Adjusting the pressure to reach a set band gap in In4SiO8 (C2/m)

The aim was to find the pressure for which In4SiO8 (C2/m) has a band gap of 1.00 eV, to a tolerance of 0.02 eV. Calculations were carried out with WC in SIESTA. Runs are available at 0, 4, 8, 12 and 16 GPa and at no other settings.

The search started at 0 GPa, where the value obtained was 0.93 eV. An extreme setting was used for the first run, and its value fell short of the target. The remaining candidates therefore all lay to one side of it. Moving to 4 GPa gave 0.94 eV. The value moved towards the target without reaching it. A further calculation at 12 GPa returned 1.14 eV. From a linear estimate through the last two runs, the target should be reached at roughly 6.4 GPa. At 8 GPa, the closest accessible setting, the value was 0.99 eV. With this value inside the tolerance, the search was concluded.